Calculations with PBEsol in Quantum ESPRESSO 7.5 are used to find the pressure at which TiSnC2 (R-3m) has a mean nearest-neighbour distance of 2.233 Å, within 0.001 Å. Runs are available only at the following settings: 0, 1.5, 3 and 6 GPa.

The search starts at 0 GPa, where the result is 2.238 Å.

The result is too high, and because pressure usually brings the atoms closer together, the search moves to 1.5 GPa. This run gives 2.233 Å.

The result matches the target 2.233 Å within the tolerance, so no further runs are needed.